# Finding the share of In replaced by Al at which In4Sb3N (P-43m) reaches a target volume per atom

We look for the share of In replaced by Al at which In4Sb3N (P-43m) has a volume per atom of 23.723 Å³. A difference of 0.300 Å³ is allowed. The runs use PBE in VASP 6.6.1. The available settings are 0, 25, 50, 75 and 100 %. Runs at any other setting are not possible.

Our first calculation is at 50 %. It yields 26.607 Å³.

Too high. With only one point, the direction is unclear. A run at 0 % gives 30.249 Å³.

A linear estimate puts the target at about 90 %. We choose the nearest setting, 100 %. The run gives 23.605 Å³.

This meets the target. The search is over after three runs.